This search runs through 16 crystals that contain gold, one calculation at a time, until one has a mean nearest-neighbour distance of 2.36 Å, within 0.02 Å. All calculations use PET-OMat-S in UPET. The mean atomic mass needs no new calculation, since it is known for every candidate. Here it is.

```
candidate	structure	mean atomic mass (u)
La2MgAu2Sn	P3m1	135.80
Cu5Au2	C2/m	101.67
LiAuIr	Imma	132.04
Al5Cu4Au	C2/m	58.61
GaAuS2	R-3m	82.70
GaAuPd2	P4_2/mmc	119.88
Al2GaAu3Te6	Cm	123.35
Zn4CdAu2Pd	R-3m	109.29
CoAuSn8	C222	120.56
AgAu2Pd3	Amm2	136.84
CsAu2I3	Cmcm	151.26
LiAuSi2B2	P-3m1	46.95
InNiAu2	P4/mmm	141.86
CuAuSb	P4/nmm	127.43
Au3PdSb	P2/m	163.82
Ce4CdCu2Au	Pmmm	124.62
```

The choice of candidates is guided by what earlier results show for crystals that contain gold: a higher mean atomic mass usually comes with a larger mean nearest-neighbour distance. We start with GaAuPd2. Its mean nearest-neighbour distance is 2.68 Å. Too high, so we move to a lower mean atomic mass. The choice is GaAuS2, whose mean atomic mass is 82.70 u, and its result is 2.35 Å. This result is within the tolerance, and so this crystal is the answer to the search.